Among 11 crystals that contain fluorine, the aim was to find one whose mean nearest-neighbour distance is 2.192 Å, give or take 0.030 Å. Each candidate was calculated in turn with PBE, using the unnamed plane-wave code. For guidance, the table below gives the known mean atomic mass of each candidate.

```
candidate            structure  mean atomic mass (u)
Au4N3F3                     C2                  88.7
CsCdF3        cubic perovskite                  60.5
Li2ClF                    P3m1                  17.1
PdPtF6                     R-3                  51.9
Li2AgF4                   Cmmm                  28.2
Hg2SnF6                  P-31m                  70.4
Rb2IrF6                  P-3m1                  53.0
CsTlBrF2                  Imm2                  91.0
Ba2Cd2BiAsF2            P2_1/m                 102.7
KF                   rock salt                  29.0
LiAgF2                    R-3m                  38.2
```

Earlier results for crystals that contain fluorine show that those with a higher mean atomic mass mostly have a larger mean nearest-neighbour distance, and I used that to guide the choice.

First up was LiAgF2, at 2.063 Å.

With the result too low, I turned to PdPtF6, which has a higher mean atomic mass (51.9 u), and obtained 2.011 Å.

The result for PdPtF6 moved away from the target, against the rule of thumb, so the mean atomic mass is clearly not all that counts. Since the result is below the target, I picked Hg2SnF6, whose mean atomic mass is higher, at 70.4 u. It came out at 2.366 Å.

A straight line through the last two results puts the target at a mean atomic mass of about 61.3 u. Of those left, CsCdF3 comes nearest with 60.5 u, and it gave 2.466 Å.

So CsCdF3 broke the rule of thumb by moving away from the target, and the mean atomic mass isn't all that matters. The search carries on from here. Being above the target, this pointed towards a lower mean atomic mass, so I took Rb2IrF6 next, with a mean atomic mass of 53.0 u, and got 2.211 Å.

This crystal fits the target, so no further candidates needed checking.